The question is which of 9 crystals of four elements has a formation energy of −1.467 eV/atom, within 0.030 eV/atom. The formation energy is calculated with PBE in SIESTA, one candidate at a time. Each candidate's mean atomic mass is already available and listed here.

| candidate | structure | mean atomic mass (u) |
|---|---|---|
| AlGaInSb3 | P3m1 | 96.1 |
| Ni3PtSi3Ge | Pm | 66.0 |
| FeNiPtIr | P2/m | 125.5 |
| YAlOs3Si | P6_3/mmc | 119.1 |
| InCu2Au2Bi | I4mm | 140.8 |
| Mg2SiSnN4 | P2_1 | 31.4 |
| LiMnAsO4 | I-4 | 28.7 |
| Al2InBSb4 | P3m1 | 83.3 |
| Fe2Ni4PdPt | Pmmm | 81.0 |

For crystals of four elements, earlier results suggest that a higher mean atomic mass usually comes with a higher formation energy, so the choice follows that trend.

Starting with InCu2Au2Bi, the result is −0.009 eV/atom. With the last result too high, LiMnAsO4 follows (mean atomic mass 28.7 u, which is lower), and it gives −1.464 eV/atom. It falls within the tolerance, so the crystal has been found.